## Selection by density among crystals that contain oxygen

Of 10 crystals that contain oxygen, the one whose density equals 7.377 g/cm³ to within 0.100 g/cm³ is to be identified. Calculations are done singly, with revPBE using SIESTA. The mean atomic mass is already known for every candidate and is listed below.

| candidate | structure | mean atomic mass (u) |
|---|---|---|
| TiSiO4 | Cmmm | 23.3 |
| CrSeO4 | C2/c | 32.5 |
| Mg3ZnCd2O6 | C2/m | 38.3 |
| Ba2TiSnO6 | Fm-3m | 53.7 |
| LaYAl2O6 | R32 | 37.8 |
| Hf3SiO8 | Immm | 57.6 |
| HfCdSi2O7 | C2 | 41.7 |
| TiCdSi2O7 | C2 | 29.9 |
| CuRhO2 | I4_1/amd | 49.6 |
| SiO2 | I4_1/amd | 20.0 |

Earlier results for crystals that contain oxygen show that those with a higher mean atomic mass mostly have a higher density. This trend guides the choice of candidates here.

For TiSiO4, the first candidate, the calculation gave 4.072 g/cm³.

Too low. Following the rule of thumb, CuRhO2 was chosen next for its higher mean atomic mass of 49.6 u, and it gave 7.445 g/cm³.

The result matches the target of 7.377 g/cm³, so this is the crystal that was looked for. The search took two runs.